# Tuning the mean nearest-neighbour distance of Sn3Bi2 (Pn-3m) by pressure

At which pressure does the mean nearest-neighbour distance of Sn3Bi2 (Pn-3m) reach 3.118 Å, within 0.003 Å? PET-MAD-S 1.6 calculations in UPET are used to find out. The accessible settings are limited to 0, 0.5, 1 and 2 GPa.

The search begins at 0 GPa, with a result of 3.147 Å. The value so far is too high. Since pressure usually brings the atoms closer together, the next run uses 1 GPa, which gives 3.118 Å. With the result this close to 3.118 Å, within the tolerance, no further runs are needed. The search took two runs.